Calculations with LDA, run in GPAW, are used here to find which of 14 films with (100) faces has an ionisation energy of 5.685 eV, within a tolerance of 0.100 eV, testing one candidate at a time. Before these calculations, each structure was relaxed with another method, PBEsol.

The starting point is the band gap of each candidate, which earlier calculations have already supplied:

| candidate | crystal structure | film | band gap (eV) |
|---|---|---|---|
| GaIn2P3(100) | I-4m2 | 4.0 Å | 1.411 |
| TaAlO4(100) | C2/m | 11.6 Å | 3.715 |
| In3SbP2(100) | I-4m2 | 8.6 Å | 0.604 |
| Al2InAs2P(100) | I-4m2 | 10.1 Å | 0.597 |
| SnSiO4(100) | Pmn2_1 | 5.9 Å | 1.255 |
| Ga3AsP2(100) | Cmc2_1 | 17.5 Å | 1.160 |
| CuAgS(100) | Cmcm | 3.9 Å | 2.350 |
| GaNO4(100) | I-4 | 4.5 Å | 3.204 |
| Si3GeSn2(100) | Imm2 | 6.2 Å, H-capped | 0.974 |
| In3Sb2As(100) | I-4m2 | 9.1 Å | 0.542 |
| SnO2(100) | P4_2/mnm | 9.5 Å | 1.394 |
| ZnSiO3(100) | C2/m | 11.8 Å | 1.400 |
| AlGa2P3(100) | Imm2 | 7.7 Å | 1.174 |
| Na2LiH3S3(100) | – | 11 Å, Li at the surface | 2.779 |

Previous results for films with (100) faces point to a pattern. Those with a larger band gap tend to have a higher ionisation energy, and this pattern steers the search.

Starting with In3Sb2As(100), we find an ionisation energy of 4.793 eV.

The last result lies below the target, which calls for a larger band gap. The candidate SnSiO4(100), at 1.255 eV, yields 7.603 eV.

A linear estimate from the two latest results suggests a band gap of roughly 0.768 eV. Among those not yet tried, In3SbP2(100) is nearest, with 0.604 eV. Its result is 4.901 eV.

A straight line through the last two results puts the target at a band gap of about 0.793 eV. Of the candidates left, Si3GeSn2(100) comes nearest (0.974 eV), and it gives 4.737 eV.

Against expectation, the result for Si3GeSn2(100) is further from the target than before. The band gap is only part of the story, and the search proceeds. To bring the value up toward the target, we take AlGa2P3(100), with a larger band gap of 1.174 eV. Its result is 5.685 eV.

With this, the target of 5.685 eV is met within the tolerance, and the search among the crystals is over.